Using PBEsol in SIESTA, we look for the biaxial strain in the (11-20) plane that gives Fe2Ni (CdI2 type) a maximum atomic spin moment of 2.366 μB, within 0.006 μB. We are restricted to the settings -3, -2, -1 and 0 %, since these are the only ones for which calculations can be run.

The search starts at 0 %, where the calculation gives 2.491 μB. The first run used a setting at one end of the available range, and its value came out too high. Only the settings on one side of it therefore remain, and the next is −2 %, which gives 2.426 μB. By a linear estimate from the two latest runs the target lies at about −3.8 %, so the next run is made at −3 %, the nearest setting available. It gives 2.369 μB. That is within the tolerance, and the search stops here.